## Which of the films that contain tin has the wanted ionisation energy: work so far

We are looking for a crystal among 11 films that contain tin whose ionisation energy is 6.8 eV, to within 0.1 eV. Each candidate is calculated with HSE06@PBE in GPAW, one after the other. Before these calculations, the structures had already been relaxed with PBEsol.

For each candidate, the band gap is known from previous calculations, as listed below.

| candidate | crystal structure | film | band gap (eV) |
|---|---|---|---|
| Be5Sn5Sb4P6(110) | – | 10 Å, Sb at the surface | 0.9 |
| GeSnTe2(010) | Cm | 4.3 Å | 1.0 |
| CdSnO3(001) | C2/m | 14.1 Å | 2.3 |
| NaSnN(11-20) | P6_3mc | 6.6 Å | 1.4 |
| Sn2S3(010) | Pnma | 3.8 Å | 3.1 |
| Si3SnC4(11-20) | P3m1 | 8.0 Å | 1.0 |
| SiGe2Sn(110) | I-42d | 8.2 Å, H-capped | 1.7 |
| MgSnO2(010) | P2_1/m | 3.5 Å | 2.8 |
| SnO2(110) | rutile | 6.7 Å | 2.6 |
| SnS(010) | Pnma | 4.0 Å | 1.8 |
| ZnSnSbP(110) | – | 9 Å, P at the surface | 0.7 |

A useful guide comes from earlier results for films that contain tin: where the band gap is larger, the ionisation energy is mostly higher as well.

1. For the first candidate, SnO2(110), the result is 9.1 eV.
2. Since the value is too high, we picked NaSnN(11-20), which has a smaller band gap of 1.4 eV. The result is 3.9 eV.
3. From a linear estimate through the last two points, the target corresponds to a band gap near 2.1 eV. The closest candidate left is CdSnO3(001), at 2.3 eV, which yields 8.2 eV.
4. A straight line through the last two results puts the target at a band gap of about 2.0 eV. Of the remaining candidates, SnS(010) (1.8 eV) comes nearest, and it gives 5.6 eV.

After four runs, we stop here without a suitable crystal. To meet the target of 6.8 eV, the band gap should lie between 1.8 eV and 2.3 eV, as both our results and the search rule indicate. No remaining candidate has band gap in that interval. The closest we came was SnS(010), with 5.6 eV.